We look for the biaxial strain in the (010) plane that gives Co3Si2Ge (Cmmm) an in-plane stress of 1.60 GPa, within 0.40 GPa, using PET-OMat-S calculations in UPET 0.3.1. For this exercise, the available settings are limited to -2, -1, +1 and +2 %.

We start at -2 % and obtain -3.96 GPa. So far the result is too low, and it is known that more stretching needs more tensile stress. The search therefore continues with +1 % and obtains 1.85 GPa. That is close enough to 1.60 GPa to lie within the tolerance, so the search stops after two runs. Exactly 1.60 GPa corresponds, by interpolation between the runs, to about +0.87 %.